Here it is shown how the strain along [1-100] under uniaxial stress can be found at which the Fermi velocity of VAsBr (P3m1) equals 2.241 ×10⁵ m/s to within 0.030 ×10⁵ m/s. Each run is a calculation with optB88-vdW in SIESTA. For the relaxation of the crystal structures, which was done before these calculations, PBE+D3(BJ) had been used. It should be kept in mind that runs are possible at -2, -1, 0, +1 and +2 % and at no other settings.

A value of 2.109 ×10⁵ m/s is found in the first run, which is made at 0 %. Here the result lies too low. To find out which way to go, a second run is needed, and it is made at +2 %. A value of 1.754 ×10⁵ m/s is obtained. A linear estimate from the last two runs puts the target at about -0.7 %. Since the nearest setting that can be used is -1 %, the next run is made there. It gives 2.224 ×10⁵ m/s. The difference from the target, 2.241 ×10⁵ m/s, is now within the tolerance, so the search can be ended.

A complete list of the runs, in the order in which they were made, is given below.

| strain (%) | mean Fermi velocity (×10⁵ m/s) |
|---|---|
| 0 | 2.109 |
| 2 | 1.754 |
| -1 | 2.224 |